At which biaxial strain in the (100) plane would the strain normal to the plane of HfTaSe4 (P2/m) come to 0.45 %, within 0.10 %? This was determined by PBE+D3(BJ) calculations in the unnamed code. Only the settings -2.4, -1.2, +1.2 and +2.4 % were available for the runs.

The first run, at +2.4 %, gave -0.97 %. Because a crystal that is stretched in a plane usually gets thinner across it, a result that was too low indicated which side to search next. The workflow ran +1.2 % and obtained -0.48 %. A straight line through the last two runs reached the target at about -1.1 %. The nearest setting available was -1.2 %, which gave 0.49 %. With the result within the tolerance around the target of 0.45 %, the search was complete after three runs.

The runs are tabulated below in the order in which they were performed.

| strain (%) | normal strain (%) |
|---|---|
| 2.4 | -0.97 |
| 1.2 | -0.48 |
| -1.2 | 0.49 |